Which of 10 crystals of space group Cm has a mean nearest-neighbour distance of 2.836 Å, within 0.030 Å? We calculate the mean nearest-neighbour distance one candidate at a time with LDA in CP2K.

Below, every candidate appears with its known mean atomic mass.

```
candidate    mean atomic mass (u)
AlB4PN4                     15.72
Ga3In3SbAs5                 87.50
ZrTiN2                      41.78
GaSi11                      31.55
ZnInCuSe3                   80.11
Mo2TeSe3                    92.74
ScGa2BN4                    31.41
PbTe3S                     124.41
Ga3BiTe2Se4                 98.92
Mo3Se2S4                    63.78
```

For crystals of space group Cm, earlier results mostly pair a higher mean atomic mass with a larger mean nearest-neighbour distance. Candidates are picked with this in mind.

1. We start with Ga3In3SbAs5, which gives 2.495 Å.
2. Too low. Moving to a higher mean atomic mass, we try PbTe3S (124.41 u) and get 2.834 Å.

After two runs, PbTe3S gives 2.834 Å, which meets the target of 2.836 Å.